We want the strain along [001] under uniaxial stress at which NiPt3Si2Ge2 (Pm) has a mean nearest-neighbour distance of 2.4146 Å, to within 0.0007 Å. To find it we run PET-OMat-S in UPET at several settings. Calculations can be done at -2.4, -1.2, 0, +1.2 and +2.4 %, and at no other setting.

Our first setting is 0 %. It gives 2.4164 Å.

Our last value was too high, and since stretching a crystal usually moves its atoms apart, we know where to look next. The run at -1.2 % gives 2.4131 Å. Between the neighbouring settings -1.2 % and 0 % the result passes through 2.4146 Å, but neither run lands within the tolerance. The nearest is -1.2 % with 2.4131 Å. A straight line between the two results puts the crossing at about -0.7 %. No setting is found.